Finding the strain along [001] under uniaxial stress that gives Ga8Sb3As5 (Cm) a desired volume per atom

Suppose we need the volume per atom of Ga8Sb3As5 (Cm) to be 24.944 Å³, within 0.010 Å³. Calculations with PET-OMAD-S in UPET 0.3.1 tell us which strain along [001] under uniaxial stress achieves this. Calculations are available only at the following settings: 0, +0.5, +1 and +1.5 %.

A first calculation at 0 % yields 24.819 Å³. With the result too low, we can rely on a simple physical fact: stretching a crystal usually gives it more volume. The setting that this suggests next is +0.5 %, and it gives 24.884 Å³. A linear estimate from the last two points puts the target near +0.96 %, so we run at +1 %, the closest setting, and obtain 24.948 Å³. With that, the target is met within the tolerance, and the search ends.